Which of 11 crystals that contain mercury has a density of 4.635 g/cm³, to within 0.100 g/cm³? We calculate the density with PET-OMat-S in UPET 0.3.1, one candidate at a time.

For every candidate the mean atomic mass is known beforehand, and we list it below.

| candidate | structure | mean atomic mass (u) |
|---|---|---|
| La2ZnHg | Heusler | 135.95 |
| Zn4HgS5 | R3m | 62.24 |
| ZnCd9Hg2S12 | Cm | 77.62 |
| KHgBr3 | R3c | 95.88 |
| Cd2Hg6Se3S5 | P3m1 | 114.10 |
| ZnCd2Hg3Te6 | P3m1 | 138.13 |
| Hg2Pb3Se2S3 | R3m | 127.69 |
| GaInHgSe4 | I-4 | 100.15 |
| KHgCO3F | P-6m2 | 45.53 |
| MgCd2HgS4 | I-42m | 72.24 |
| BeHg3O4 | I-42m | 84.35 |

Earlier results for crystals that contain mercury show that those with a higher mean atomic mass mostly have a higher density. We use this to guide the choice. Our first candidate, La2ZnHg, has a density of 7.941 g/cm³. The result is above the target. We therefore try ZnCd9Hg2S12, with a lower mean atomic mass of 77.62 u, and obtain 5.005 g/cm³. By a straight-line estimate, we want a mean atomic mass of about 70.27 u. The remaining candidate closest to this is MgCd2HgS4, at 72.24 u, and it gives 4.700 g/cm³. The search is finished, since this crystal comes close enough to 4.635 g/cm³. It took three runs.